Among 12 crystals of space group Amm2, I searched for one with an effective electron mass of 0.628 mₑ, to within 0.070 mₑ, calculating candidates one by one with LDA in SIESTA. The geometries come from an earlier relaxation with PBEsol. From earlier calculations I already have the band gap for every candidate, listed below.

```
candidate     band gap (eV)
K2TaVO6                 1.9
Si3SnC4                 0.8
ZrHf3O8                 4.3
Hf3GeO8                 2.3
Ca2ZrGeO6               2.7
Hf3SnO8                 2.8
Sr2HfTiO6               2.6
Ba2HfTiO6               2.7
SrTiO3                  1.8
Ba2ZrGeO6               1.9
Hf3SiO8                 3.4
Li2Ga4CuAgS8            1.2
```

The choice is guided by earlier results for crystals of space group Amm2, where a larger band gap has mostly come with a larger effective electron mass.

Starting with Sr2HfTiO6, I obtain an effective electron mass of 2.013 mₑ. To bring the value down I go to a smaller band gap: Si3SnC4 at 0.8 eV gives 0.293 mₑ. Going by a straight line through the last two results, the target lies near a band gap of 1.2 eV. The closest remaining candidate is Li2Ga4CuAgS8, at 1.2 eV, which gives 0.203 mₑ. The result for Li2Ga4CuAgS8 moved away from the target, against the rule of thumb, so the band gap is not all that counts. I continue the search. To bring the value up I go to a larger band gap: SrTiO3 at 1.8 eV gives 0.560 mₑ. I stopped here, since this crystal fits the target of 0.628 mₑ.